Target: minimum direct gap of Mg4SiGeO8 (P3m1) equal to 3.563 eV, tolerance 0.010 eV. Variable: biaxial strain in the (0001) plane. Method: PBEsol. Program: GPAW. Prior to these calculations, all structures were relaxed with PBE. Runs are available only at the following settings: -1.5, 0, +1.5 and +3 %.

At +1.5 %, the calculated value is 3.665 eV. This is above the target. One run does not show in which direction to move, so a second run is made at -1.5 %. It gives 3.821 eV. The last two results, joined by a straight line, put the target near +3.5 %. The run is made at +3 %, the closest available setting, and gives 3.567 eV. This value lies within the tolerance around the target of 3.563 eV, so the search stops here.